## Data for crystals of space group P6/mmm: locating a given density

Calculations with PBEsol+D3 in GPAW are used to find, among 10 crystals of space group P6/mmm, one whose density is 2.78 g/cm³ within 0.30 g/cm³. Candidates are taken one at a time.

For every candidate, the mean atomic mass is known in advance:

| candidate | mean atomic mass (u) |
|---|---|
| CrB2 | 24.54 |
| Hf | 178.49 |
| HfB2 | 66.70 |
| Ti | 47.87 |
| NbB2 | 38.18 |
| Fe2Ge | 61.44 |
| WB2 | 68.49 |
| ZrB2 | 37.61 |
| MgB2 | 15.31 |
| TiB2 | 23.16 |

Earlier results for crystals of space group P6/mmm show that those with a higher mean atomic mass mostly have a higher density. This trend, which holds for crystals of space group P6/mmm, guides the choice of candidates.

For Hf, the first candidate, the density comes out at 14.21 g/cm³.

Since the result exceeds the target, NbB2 is chosen next for its lower mean atomic mass of 38.18 u. Its value is 7.12 g/cm³.

The value is too high. A crystal with a lower mean atomic mass is taken next, MgB2 (15.31 u), and gives 2.74 g/cm³.

Being within the tolerance, this crystal satisfies the search, and no further candidates are examined.